To find the share of Pd replaced by Au that brings the lattice parameter b of SrPd2Ge2 (I4/mmm) to 6.2270 Å (within 0.0100 Å), I ran a series of PBEsol calculations in VASP. My runs are limited to 0, 25, 50, 75 and 100 %, with nothing in between.

At 75 % the first calculation gives 6.3506 Å. That is too high, and one run doesn't tell me which way to go, so I made a second run at 50 %. It gives 6.2883 Å. A straight line through the last two runs reaches the target at about 25 %. The nearest setting I can use is 25 %, which gives 6.2290 Å. That falls inside the tolerance, and the search took three runs in total.